## Locating the biaxial strain in the (001) plane that yields the required volume per atom in Al2S3 (Cc)

At which biaxial strain in the (001) plane does the volume per atom of Al2S3 (Cc) come to 20.16 Å³, within 0.08 Å³? Calculations with PBEsol, run in VASP, are used to find out. Results can only be obtained for -4.5, -3, -1.5 and 0 %.

At 0 %, the first calculation gives 21.24 Å³. At this stage the result is too high. It is known that stretching a crystal usually gives it more volume, so the search moved to −3 %, which gave 20.21 Å³. That is close enough to the target of 20.16 Å³, and the search stops after two runs.